**The effective electron mass of crystals of space group P4/m and the search for a prescribed value**

An effective electron mass of 0.43 mₑ, within 0.01 mₑ, is to be found among 9 crystals of space group P4/m. Calculations with PBE in GPAW are carried out for one candidate at a time. The band gap of each candidate is known from earlier calculations and is listed in the table below.

| candidate | band gap (eV) |
|---|---|
| KNa2SbCl6 | 1.187 |
| KNa2SbI6 | 0.279 |
| Cs2CdSnI6 | 0.716 |
| Rb2CdSnI6 | 0.958 |
| Na2TaNbO6 | 1.942 |
| Cs2SnPbI6 | 1.015 |
| KNa2SbBr6 | 0.775 |
| Sr2ZrSnO6 | 3.085 |
| Tl12Br8NF | 1.064 |

Earlier results for crystals of space group P4/m show that those with a larger band gap mostly have a larger effective electron mass. This is used to guide the choice of candidates. The calculation is first performed for Cs2CdSnI6, yielding an effective electron mass of 0.36 mₑ. This result is too low, so a crystal with a larger band gap is taken next: KNa2SbCl6, with a band gap of 1.187 eV. It gives 0.26 mₑ. The calculation for KNa2SbCl6 leads away from the target, contrary to the rule of thumb. Other factors besides the band gap must be involved, and the search is resumed. Since the value falls short of the target, a candidate with a larger band gap is chosen, namely Na2TaNbO6 (1.942 eV). The calculation yields 0.43 mₑ. This crystal meets the target of 0.43 mₑ within the tolerance and is thus the one that was sought. The search required three runs.